# Searching crystals of space group Cm for a given minimum direct gap

The task is to find, among 11 crystals of space group Cm, one whose minimum direct gap is 1.274 eV within 0.200 eV. The minimum direct gap comes from PBE calculations in CP2K 2026.2, run for one candidate at a time. The crystal structures were relaxed with PBEsol beforehand, and these calculations use those geometries. Here is the mean atomic mass for all candidates, which was known beforehand.

```json
[
  {"candidate": "Hf3GeO8", "mean atomic mass (u)": 61},
  {"candidate": "Al3InO6", "mean atomic mass (u)": 29},
  {"candidate": "Cd4Te2SeS", "mean atomic mass (u)": 102},
  {"candidate": "CaInTlN2", "mean atomic mass (u)": 77},
  {"candidate": "Sc2AlGaO6", "mean atomic mass (u)": 28},
  {"candidate": "ScGe2Sb3Te4Se4", "mean atomic mass (u)": 99},
  {"candidate": "In7As3P4", "mean atomic mass (u)": 82},
  {"candidate": "Sc2SiGeO7", "mean atomic mass (u)": 28},
  {"candidate": "Li3AuH4O4", "mean atomic mass (u)": 24},
  {"candidate": "ZrSnPb2O6", "mean atomic mass (u)": 72},
  {"candidate": "YAl3Ga2N6", "mean atomic mass (u)": 33}
]
```

Earlier results for crystals of space group Cm show that those with a higher mean atomic mass mostly have a smaller minimum direct gap. That guides the choice of the next candidate. First up is Hf3GeO8. Its minimum direct gap comes out at 3.898 eV. Too high. The next candidate is Cd4Te2SeS, whose mean atomic mass is higher at 102 u, and it gives 0.175 eV. From the last two results, the linear estimate is a mean atomic mass of about 90 u. Among those left, In7As3P4 is nearest with 82 u. It gives 0.183 eV. Too low. The next candidate is ZrSnPb2O6, whose mean atomic mass is lower at 72 u, and it gives 2.446 eV. The straight line through the two most recent results crosses the target at a mean atomic mass of about 77 u. CaInTlN2, at 77 u, is the closest candidate left and gives 0.352 eV. The closest we got was 0.352 eV for CaInTlN2. Based on the computed values and the rule the search followed, the mean atomic mass we are looking for should lie between 72 u and 77 u. There is no untried candidate in that range, so the search stops here.